Matching an ionisation energy specification within films with (11-20) faces

To find which of 11 films with (11-20) faces reaches an ionisation energy of 7.32 eV (within 0.09 eV), candidates were run one by one with PBEsol in VASP 6.6.1. From earlier calculations, the band gap of each candidate is:

```json
[
  {"candidate": "CsInO2(11-20)", "crystal structure": "P6_3/mmc", "film": "6.8 Å", "band gap (eV)": 2.11},
  {"candidate": "NaTaN2(11-20)", "crystal structure": "R-3m", "film": "4.7 Å", "band gap (eV)": 0.44},
  {"candidate": "SrAs2O6(11-20)", "crystal structure": "P-31m", "film": "9.8 Å", "band gap (eV)": 2.67},
  {"candidate": "Zn3Cd2Te2S3(11-20)", "crystal structure": "R3m", "film": "6.1 Å", "band gap (eV)": 1.87},
  {"candidate": "SrCd2SbP(11-20)", "crystal structure": "P3m1", "film": "6.8 Å", "band gap (eV)": 0.44},
  {"candidate": "Al2GaAs3(11-20)", "crystal structure": "P3m1", "film": "4.0 Å", "band gap (eV)": 1.72},
  {"candidate": "La2BiSb(11-20)", "crystal structure": "R-3m", "film": "4.6 Å", "band gap (eV)": 0.75},
  {"candidate": "AlAgS2(11-20)", "crystal structure": "P3m1", "film": "8.7 Å", "band gap (eV)": 1.43},
  {"candidate": "MgZnCdO3(11-20)", "crystal structure": "P3m1", "film": "8.3 Å", "band gap (eV)": 1.20},
  {"candidate": "Al4AsP3(11-20)", "crystal structure": "R3m", "film": "9.8 Å", "band gap (eV)": 0.81},
  {"candidate": "Sr2PH(11-20)", "crystal structure": "P3m1", "film": "4.4 Å", "band gap (eV)": 1.45}
]
```

Among films with (11-20) faces, a larger band gap has mostly gone with a higher ionisation energy in earlier results, and the search uses this as a guide. A first calculation for AlAgS2(11-20) returns 5.83 eV. Next, CsInO2(11-20), picked for its larger band gap of 2.11 eV because the last value was too low. It returns 4.20 eV. Contrary to the trend, CsInO2(11-20) moves the result away from the target. The search proceeds with band gap as a rough guide only. Since the result falls short, SrAs2O6(11-20) is chosen for its larger band gap of 2.67 eV. Result: 7.34 eV. The crystal meets the requirement, so no further candidates are checked. Total: three runs.